Calculations with PET-OMat-S+D3(BJ), performed in UPET, are used to locate the pressure at which Ga4SeS3 (P3m1) has a mean nearest-neighbour distance of 2.360 Å, within 0.002 Å. Calculations are available only at the following settings: 0, 1, 2 and 4 GPa.

The search begins at 0 GPa, where the result is 2.379 Å.

It is well established that pressure usually brings the atoms closer together. As the current result was too high, the setting 2 GPa was the sensible next choice, and it returned 2.361 Å. That is close enough to the target of 2.360 Å, so the search stops after two runs.